Locating a target Drude plasma energy among crystals that contain tungsten

The question is which of 11 crystals that contain tungsten has a Drude plasma energy of 6.8 eV, within 0.1 eV. The Drude plasma energy is calculated for one candidate at a time with r2SCAN in the unnamed code.

Each candidate's Fermi velocity, known from earlier calculations, appears in the following table.

```json
[
  {"candidate": "AgW3", "structure": "Cmmm", "mean Fermi velocity (×10⁵ m/s)": 5.388},
  {"candidate": "NbW3", "structure": "P4/mmm", "mean Fermi velocity (×10⁵ m/s)": 8.070},
  {"candidate": "TiAlIrW", "structure": "F-43m", "mean Fermi velocity (×10⁵ m/s)": 3.214},
  {"candidate": "TiNiWMo", "structure": "F-43m", "mean Fermi velocity (×10⁵ m/s)": 2.746},
  {"candidate": "WGeC2", "structure": "P-4m2", "mean Fermi velocity (×10⁵ m/s)": 5.611},
  {"candidate": "TaW2Mo", "structure": "P4/mmm", "mean Fermi velocity (×10⁵ m/s)": 8.050},
  {"candidate": "W2SiC", "structure": "Pmm2", "mean Fermi velocity (×10⁵ m/s)": 3.450},
  {"candidate": "Ta3W", "structure": "Fm-3m", "mean Fermi velocity (×10⁵ m/s)": 6.442},
  {"candidate": "NbNiWMo", "structure": "F-43m", "mean Fermi velocity (×10⁵ m/s)": 2.788},
  {"candidate": "V3W", "structure": "Fm-3m", "mean Fermi velocity (×10⁵ m/s)": 4.451},
  {"candidate": "TiTaW2", "structure": "Cmm2", "mean Fermi velocity (×10⁵ m/s)": 3.612}
]
```

The choice draws on earlier results for crystals that contain tungsten: those with a higher Fermi velocity mostly show a higher Drude plasma energy.

The search opens with NbW3, which gives 7.0 eV.

With the result too high, TaW2Mo is chosen for its lower Fermi velocity of 8.050 ×10⁵ m/s. It yields 6.8 eV.

Its value matches the target of 6.8 eV within the tolerance, so the search ends here.